We seek the pressure at which GeO2 (rutile) attains a minimum optical phonon frequency of 128.07 cm⁻¹ to within 1.00 cm⁻¹, determining it through TPSS calculations in VASP. It should be kept in mind that the available settings are limited to 0, 3, 6, 9 and 12 GPa.

The opening run is made at 0 GPa and returns 140.92 cm⁻¹. A value that is too high at the very end of the range leaves only the settings on one side to be tried, and the search accordingly moved to 3 GPa, where the result was 134.73 cm⁻¹. On a linear estimate the target lies at about 6.2 GPa, and at 6 GPa, the nearest setting available, one obtains 128.49 cm⁻¹. This value is within the tolerance of the target, so no further runs were needed, and the search was complete after three runs.

The runs described above are collected in the following table in the order in which they were carried out.

```json
[
  {"pressure (GPa)": 0, "min. optical phonon at Γ (cm⁻¹)": 140.92},
  {"pressure (GPa)": 3, "min. optical phonon at Γ (cm⁻¹)": 134.73},
  {"pressure (GPa)": 6, "min. optical phonon at Γ (cm⁻¹)": 128.49}
]
```